The question here is which pressure gives RbGeI3 (cubic perovskite) a volume per atom of 41.964 Å³, within 0.200 Å³, and we settled it with PBE calculations in ABINIT. The available runs are restricted to 0, 0.5, 1, 1.5 and 2 GPa, and intermediate settings were not computed.

A first calculation at 0 GPa yields 42.971 Å³. It is known that pressure lowers the volume per atom. As the value so far is too high, the search turned to 0.5 GPa, where the result was 41.857 Å³. The result falls within the tolerance, so no further runs are needed. In total the search took two runs.